This section searches 10 crystals that contain phosphorus for one with a transverse speed of sound of 3.689 km/s to within 0.070 km/s, calculating the transverse speed of sound of each candidate in turn with PBEsol in the unnamed code.

The candidates and their mean nearest-neighbour distance, taken from earlier calculations:

```
candidate            mean nearest-neighbour distance (Å)
GaIn3Sb2P2 (R3m)                                   2.569
AlGa3PN3 (P3m1)                                    1.980
Ga3InAs2P2 (Pm)                                    2.397
Ta2AsP (P-6m2)                                     2.538
AlP (rock salt)                                    2.517
AlB5As2P4 (Cm)                                     2.012
Zn2SiSnP4 (I-4)                                    2.317
Al2In2SbAsP2 (Pmm2)                                2.486
In2SbP (P3m1)                                      2.621
Nb2AsP (P-6m2)                                     2.546
```

Earlier results for crystals that contain phosphorus show that those with a larger mean nearest-neighbour distance mostly have a lower transverse speed of sound. This guides the choice of candidates.

1. The search begins with Nb2AsP, for which the calculated transverse speed of sound is 3.933 km/s.
2. Above target, so the next choice is In2SbP, with a larger mean nearest-neighbour distance of 2.621 Å. It yields 2.100 km/s.
3. A straight line through the previous two results gives a mean nearest-neighbour distance of about 2.556 Å for the target. Next is GaIn3Sb2P2 (2.569 Å), the nearest remaining, with 2.258 km/s.

Search ended without a match. From the results obtained and the search rule, the wanted crystal should have a mean nearest-neighbour distance between 2.546 Å and 2.569 Å. No untried candidate falls in this interval. Closest result: Nb2AsP, with 3.933 km/s.